At which biaxial strain in the (001) plane does the volume per atom of SrCaTi2O6 (Cmcm) reach 11.824 Å³, within 0.020 Å³? We answer this with calculations using rigid-ion Morse in LAMMPS. Runs can be done at -1, 0, +1 and +2 %, and at no other setting.

At 0 %, the first run gives 11.689 Å³. The next run uses +2 % and gives 11.948 Å³. This choice follows from two facts: the value so far is too low, and stretching a crystal usually gives it more volume. A linear estimate from the last two runs puts the target near +1.0 %. We use the closest available setting, +1 %. It gives 11.814 Å³. The value is close enough to the target of 11.824 Å³, so no further run is needed.